The aim is a transverse speed of sound of 3.25 km/s, within 0.05 km/s, among 12 crystals of space group Amm2. Each candidate gets its own PET-OMat-S calculation in UPET 0.3.1. From earlier runs, the volume per atom of each candidate is as follows.

| candidate | volume per atom (Å³) |
|---|---|
| TaWMoP3 | 15.0 |
| GaIn3As4 | 28.2 |
| Ti3Co2PtSi2Ge | 14.0 |
| Pd5PtSi2Ge | 15.0 |
| MnFeCoNi9 | 11.0 |
| ZrSiGe2 | 21.0 |
| MgZnCd2Se4 | 27.5 |
| Sc2Zr4GaTe2 | 21.9 |
| CoCuBC | 8.3 |
| Al3NiCuRh | 13.0 |
| TaCo4Ir2W | 13.0 |
| Al3GaSb3As | 28.6 |

Previous data on crystals of space group Amm2 link a larger volume per atom to a lower transverse speed of sound in most cases, and that steers which candidate comes next. A first calculation on GaIn3As4 returns 2.25 km/s. Since this falls short, a candidate with a smaller volume per atom is chosen: Ti3Co2PtSi2Ge (14.0 Å³), which returns 3.26 km/s. Close enough to 3.25 km/s. This crystal is the one, found after two runs.